Here the question is which of 9 molybdenum-doped crystals reaches a substitution energy of 1.374 eV, within 0.100 eV. The candidates are calculated with MACE-MPA-0 in MACE, one at a time. Earlier calculations already give the change in volume per atom of each candidate, as listed in the table below.

| candidate | crystal structure | defect | change in volume (%) |
|---|---|---|---|
| Ti2NbAlC2 | P3m1 | Mo-doped, cell of 48 atoms | -0.438 |
| Nb2VCN2 | P-6m2 | Mo-doped, cell of 24 atoms | 0.971 |
| V3Sn | Pm-3n | Mo-doped, cell of 32 atoms | 0.623 |
| Al4W | I4/m | Mo-doped, cell of 25 atoms | 0.317 |
| ZrHfTi2N4 | Pmmm | Mo-doped, cell of 32 atoms | -1.310 |
| Ta3NbN4 | Pmm2 | Mo-doped, cell of 32 atoms | -0.304 |
| NbB2 | P6/mmm | Mo-doped, cell of 24 atoms | -1.164 |
| Zr5C3N2 | R-3m | Mo-doped, cell of 30 atoms | -1.268 |
| Ti3NbCN3 | R3m | Mo-doped, cell of 32 atoms | 0.318 |

The choice is guided by earlier results for molybdenum-doped crystals. In these, a larger change in volume per atom mostly comes with a lower substitution energy.

1. The search starts with Mo-doped ZrHfTi2N4, which gives 2.393 eV.
2. Too high. Mo-doped Ti2NbAlC2, with a larger change in volume per atom of -0.438 %, comes next. It yields 0.962 eV.
3. Below the target: a smaller change in volume per atom is needed, and Mo-doped NbB2, at -1.164 %, gives 1.439 eV.

Since the result lies within the tolerance of the target, this is the crystal we were searching for.